For Lu (hcp), the pressure is to be found at which the maximum zone-centre phonon frequency without LO shift equals 143 cm⁻¹ within 2 cm⁻¹. Runs are made with PBEsol in GPAW. Calculations are available only at the settings 0, 2, 4 and 8 GPa.

The first run, at 8 GPa, gives 148 cm⁻¹. At the outermost setting used in the first run, the value came out too high, which leaves only the settings on one side. Of these, 4 GPa is taken next and gives 140 cm⁻¹. The results for 4 GPa and 8 GPa, two adjacent settings, bracket the target of 143 cm⁻¹, yet neither lies within the tolerance, so no setting can be given. Of the two, 4 GPa comes closest, with 140 cm⁻¹. The target is reached at about 5.5 GPa when a straight line is drawn between the two results.